Problem: determine the biaxial strain in the (10-10) plane that gives MgZn2O3 (P6_3mc) a density of 4.70 g/cm³ ± 0.01 g/cm³. Method: rigid-ion Morse, as run in LAMMPS 22 Jul 2025. The admissible settings are 0, +1, +2 and +3 %, and no values between them are computed.

A first calculation at 0 % gives 4.77 g/cm³. Result so far: too high. Physical basis for the next step: stretching a crystal usually lowers its density. Next setting: +1 %, giving 4.74 g/cm³.

The last two results, joined by a straight line, meet the target at about +2.3 %. At +2 %, the available setting closest to this, the result is 4.70 g/cm³. Since this value is within the tolerance, no further run is needed. In total, the search took three runs.